Selecting from films that contain tungsten by net spin moment per atom

The aim is to find, among 9 films that contain tungsten, one with a net spin moment per atom of 0.43 μB (tolerance 0.01 μB). Each candidate is calculated in turn with PBEsol in GPAW 26.7.0. Each candidate's density of states near the Fermi level, from earlier calculations:

| candidate | crystal structure | film | DOS within 0.2 eV of the Fermi level (states/eV per atom) |
|---|---|---|---|
| Ru3W3S2O10(100) | – | 10 Å, S at the surface | 0.38 |
| VW2Si6(010) | Immm | 3.9 Å | 1.16 |
| Ru3W3Se2O10(100) | – | 10 Å, Se at the surface | 0.51 |
| Mn2AlW(110) | Heusler | 6.2 Å | 0.86 |
| FeW3(110) | Fm-3m | 8.7 Å | 1.03 |
| FeCo2WP2(100) | Pmn2_1 | 3.6 Å | 1.01 |
| VWSi3Ge(010) | Amm2 | 6.8 Å | 0.79 |
| HfCo2Ni2W(100) | – | 8 Å, Co at the surface | 0.85 |
| Cr3W2B10(11-20) | – | 7 Å, W at the surface | 0.68 |

Following earlier results for films that contain tungsten, in which a higher density of states near the Fermi level mostly came with a larger net spin moment per atom, the choice is made accordingly.

The search begins with Ru3W3Se2O10(100), at 0.09 μB. Too low. Next is FeCo2WP2(100), with the higher density of states near the Fermi level of 1.01 states/eV per atom, giving 0.43 μB. That matches 0.43 μB within tolerance, and this crystal is the one looked for, found after two runs.